Aim: find the pressure at which MgGeBiP (R3m) has a density of 5.6 g/cm³, within 0.1 g/cm³. Method: revPBE, run in SIESTA. Calculations are limited to 0, 2, 4 and 8 GPa.

The first run, at 0 GPa, gives 5.1 g/cm³. The value so far is too low. Since pressure raises the density, the next setting is 2 GPa, on the side this points to. It gives 5.3 g/cm³. A straight line through the two latest points meets the target at roughly 5.0 GPa. Next is 4 GPa, the nearest available, giving 5.6 g/cm³. That is within the tolerance, so the search ends here.